Target in-plane stress of Nb2CN (P4/mmm): search over biaxial strain in the (001) plane

For Nb2CN (P4/mmm), the biaxial strain in the (001) plane is to be found at which the in-plane stress equals −5.8 GPa to within 0.8 GPa. The question is answered by calculations with r2SCAN, using the unnamed plane-wave code. No settings other than -1, -0.5, +0.5 and +1 % were considered in the calculations.

The first run, at +0.5 %, gives 3.4 GPa.

The next run used −1 %, which gave −7.6 GPa. This setting was chosen on the side indicated by physics, since more stretching needs more tensile stress and the preceding value was too high.

With the target between the values at −1 % and +0.5 %, −0.5 % is chosen next, giving −3.6 GPa.

No setting met the tolerance. The target −5.8 GPa lies between the results for the neighbouring settings −1 % and −0.5 %, but neither result falls within the tolerance. The closest result, −7.6 GPa, was obtained with −1 %. A linear interpolation between the two results reaches the target at about −0.78 %.